## Finding the strain along [010] under uniaxial stress at which KSn3P3 (Pnma) reaches a target band gap

For KSn3P3 (Pnma), the aim is to find the strain along [010] under uniaxial stress at which the band gap comes to 1.276 eV, within 0.020 eV, using PBEsol calculations in CP2K. All calculations start from structures relaxed earlier with PBE. Within this work, runs are possible at -3.6, -2.4, -1.2 and 0 % and at no other settings.

Starting at 0 %, the calculation gives 1.034 eV. Because the opening run already used the outermost setting and came out too low, the search could move in one direction only. The next run used -2.4 %, with the result 1.226 eV. The last step went the right way but not far enough, so the next run is at -3.6 %, further on. It gives 1.312 eV. No setting reaches the target. The neighbouring settings -3.6 % and -2.4 % give results on either side of 1.276 eV, but neither lies within the tolerance. The closer of the two is -3.6 %, with 1.312 eV. A straight line between the two results reaches the target at about -3.1 %.